For HgS (zinc blende), a mean nearest-neighbour distance of 2.497 Å is wanted, within 0.001 Å. The share of Hg replaced by Cd that gives it is found from LDA calculations in Quantum ESPRESSO 7.5. No settings other than 0, 25, 50, 75 and 100 % can be used for the runs.

A first run at 0 % gives 2.521 Å.

Too high a value was returned by the first run. That run had been made at an extreme setting. For this reason the remaining candidates all lie on one side, and 25 % is taken next. The result is 2.507 Å.

From a linear estimate, the target is expected near 43 %. So 50 % is used, as the closest setting. The result is 2.503 Å.

The last step went the right way, but not far enough. So 100 % is tried, further on. It gives 2.497 Å.

The target of 2.497 Å is therefore reached within the tolerance. The search stops here.